## Which of the films that contain tin has the wanted surface energy

Which of 12 films that contain tin has a surface energy of 0.249 J/m², to within 0.020 J/m²? The surface energy is calculated with PBE in the unnamed code, one candidate at a time. From earlier calculations, the candidates have the following values of mean nearest-neighbour distance.

```
candidate	crystal structure	film	mean nearest-neighbour distance (Å)
SnSeS(110)	Imma	13.5 Å	2.61
Si3SnC2(11-20)	P3m1	5.3 Å	1.95
SnPbSe2(11-20)	R-3m	4.3 Å	2.79
CuAuSn2(11-20)	P-6m2	6.5 Å	2.63
SnPb3Te3Se(110)	P4/mmm	9.7 Å	3.11
Cs2SnI6(111)	Fm-3m	20.9 Å	3.19
SnC(11-20)	P3m1	7.2 Å	1.91
Cu3AuSn4(010)	C2/m	4.3 Å	2.59
Si3Ge2Sn2C3(11-20)	R3m	3.6 Å	2.00
SnF2(001)	P4_12_12	10.7 Å	2.10
GeSnTeSe(11-20)	R3m	19.1 Å	2.76
PtSn3Te8(10-10)	P-3m1	3.7 Å	2.85
```

In earlier results for films that contain tin, the surface energy was mostly lower where the mean nearest-neighbour distance was larger. This rule, limited to films that contain tin, informs the selection.

For CuAuSn2(11-20), the first candidate, the surface energy is 0.706 J/m². Too high. The next candidate should have a larger mean nearest-neighbour distance, so Cs2SnI6(111) (3.19 Å) is tried. It gives 0.041 J/m². A straight line through the two latest results meets the target at a mean nearest-neighbour distance of about 3.01 Å. SnPb3Te3Se(110) (3.11 Å) is the nearest still untried, and it gives 0.152 J/m². Since the value is too low, SnPbSe2(11-20) is chosen for its smaller mean nearest-neighbour distance of 2.79 Å. Its result is 0.149 J/m². SnPbSe2(11-20) does not follow the guide: its result is further off. Mean nearest-neighbour distance alone does not decide the matter, and the search continues. Since the value is too low, GeSnTeSe(11-20) is chosen for its smaller mean nearest-neighbour distance of 2.76 Å. Its result is 0.262 J/m². The crystal matches the target of 0.249 J/m², so no further crystals need checking.